The question was which of 11 crystals that contain phosphorus has a shear modulus of 43.8 GPa, within 1.0 GPa. I calculated the shear modulus one candidate at a time with PBEsol in the unnamed code. Here is the formation energy for each candidate, taken from earlier calculations:

```json
[
  {"candidate": "MgGeAsP", "structure": "I2_12_12_1", "formation energy (eV/atom)": -0.26},
  {"candidate": "Ga4Cu2P2Se3S", "structure": "C2", "formation energy (eV/atom)": -0.46},
  {"candidate": "AlIn2Sb2P", "structure": "P3m1", "formation energy (eV/atom)": -0.13},
  {"candidate": "Ti3Mo3P4C2", "structure": "P-3m1", "formation energy (eV/atom)": -0.69},
  {"candidate": "Al3InSbAsP2", "structure": "Pmm2", "formation energy (eV/atom)": -0.32},
  {"candidate": "Al5InSbAs4P", "structure": "Cm", "formation energy (eV/atom)": -0.34},
  {"candidate": "Al5InP6", "structure": "P3m1", "formation energy (eV/atom)": -0.50},
  {"candidate": "Ga4SbAsP2", "structure": "I-42m", "formation energy (eV/atom)": -0.27},
  {"candidate": "Al3Ga3As4P2", "structure": "P1", "formation energy (eV/atom)": -0.41},
  {"candidate": "Ga6P5N", "structure": "P31m", "formation energy (eV/atom)": -0.37},
  {"candidate": "AlGa2In3P6", "structure": "P3m1", "formation energy (eV/atom)": -0.30}
]
```

For crystals that contain phosphorus, previous results suggest that the formation energy and the shear modulus mostly move in opposite directions. Candidates with a higher formation energy should therefore have a lower shear modulus, and I chose on that basis.

Starting with Ti3Mo3P4C2, I got a shear modulus of 125.7 GPa.

Too high, so I picked MgGeAsP, whose formation energy of -0.26 eV/atom is higher. Its result was 27.4 GPa.

To bring the value up, I chose Al5InSbAs4P, with a lower formation energy of -0.34 eV/atom, and it gave 35.0 GPa.

A linear estimate from the last two results gives a formation energy of about -0.43 eV/atom. The nearest candidate still left was Al3Ga3As4P2 (-0.41 eV/atom), which gave 43.7 GPa.

Since this is within the tolerance, this crystal is the answer, found after four runs.